Which of 12 crystals of space group R-3m has a volume per atom of 15.86 Å³, within 0.70 Å³? I calculated the volume per atom with PBEsol in VASP, one candidate at a time. Below, each candidate is listed with its known mean atomic mass.

```
candidate     mean atomic mass (u)
LaTaTe2O2                    101.2
Ti2Al3                        35.3
MnCdSe2                       81.3
Y2MgB6                        29.7
KLuTe2                       117.3
NiHgO2                        72.8
GaInO2                        54.1
Cs4MnAs2Cl12                  61.1
CaPbF4                        53.9
NiCuRu2                       81.1
Zr3CrN4                       47.7
Zr2SN                         57.1
```

For crystals of space group R-3m, earlier results indicate that a higher mean atomic mass mostly goes with a larger volume per atom, and I chose the candidates with this in mind. A first run for Y2MgB6 gives 11.14 Å³. The result lies below the target, so the next candidate was Zr3CrN4, with a higher mean atomic mass of 47.7 u. Its result is 10.91 Å³. The rule of thumb failed for Zr3CrN4, whose result moved away from the target. The mean atomic mass is not the only factor, so I went on with the search. Since the result is too low, the next candidate has a higher mean atomic mass. I chose Cs4MnAs2Cl12 (61.1 u), which gives 28.57 Å³. The linear estimate from the last two results is a mean atomic mass of about 51.5 u. Among the remaining crystals, CaPbF4 with 53.9 u is nearest, and its result is 15.20 Å³. I therefore take this crystal as the answer to the search, after four runs in total.